## Dependence of the volume per atom of Si (Cmcm) on the strain along [010] under uniaxial stress

Calculations with Tersoff, performed in LAMMPS 22 Jul 2025, are used to find the strain along [010] under uniaxial stress at which Si (Cmcm) has a volume per atom of 21.89 Å³, allowing a deviation of 0.01 Å³. Calculations are available only at the settings -3.6, -2.4, -1.2 and 0 %.

A first calculation at 0 % gives a value of 21.98 Å³. It is established that stretching a crystal usually gives it more volume. Since the value so far is too high, the search moved to -2.4 %, where the calculation gave 21.79 Å³. A straight line through the last two runs reaches the target at about -1.1 %. The nearest available setting is -1.2 %, which gives 21.89 Å³. That result is within the tolerance, and the search is complete after three runs.